**Setting pressure for a target lattice parameter a in SnPbO3 (cubic perovskite)**

This entry seeks the pressure at which SnPbO3 (cubic perovskite) has a lattice parameter a of 4.045 Å. A deviation of 0.003 Å is accepted. The runs use PBEsol in Quantum ESPRESSO. Runs are available only at the following settings: 0, 2, 4 and 8 GPa.

At 0 GPa the result is 4.079 Å.

The value so far is too high. It is known that pressure usually shortens the lattice parameters. The next setting is chosen on the side this points to. That setting is 4 GPa. It gives 4.047 Å.

The tolerance is met. The search is complete after two runs.